### Finding the pressure at which AlSb (zinc blende) reaches a target band gap

At what pressure is the band gap of AlSb (zinc blende) 1.546 eV, to within 0.007 eV? We find out with HSE06 calculations in PySCF. The crystal structures come from an earlier relaxation with PBEsol. Runs are possible only at 0, 2, 4 and 6 GPa.

At 0 GPa, the first result is 1.694 eV. The first run sits at an end of the available range, and its value is too high. This leaves settings on one side only. The next run uses 2 GPa and gives 1.644 eV. The last two runs, joined by a straight line, point to about 5.9 GPa. The next run, at 6 GPa, the nearest available setting, gives 1.545 eV. The value falls within the tolerance. No further run is needed.